Which biaxial strain in the (0001) plane gives TiSiC2 (R3m) a mean nearest-neighbour distance of 1.9518 Å, within 0.0007 Å? Runs with PBE in SIESTA 5.4.2 are carried out until this is settled. Calculations can be carried out only at the following settings: -0.75, 0, +0.75 and +1.5 %.

At 0 %, the calculation yields 1.9474 Å. Because the current value is too low and stretching a crystal usually moves its atoms apart, the setting is moved accordingly. The run at +1.5 % gives 1.9569 Å. The last two runs suggest, by a linear estimate, a setting of about +0.69 %. The closest one available is +0.75 %, and it yields 1.9522 Å. The result falls within the tolerance, and the search stops after three runs.

The runs described in this section are listed below in chronological order.

```
strain (%)  mean nearest-neighbour distance (Å)
0                                        1.9474
1.5                                      1.9569
0.75                                     1.9522
```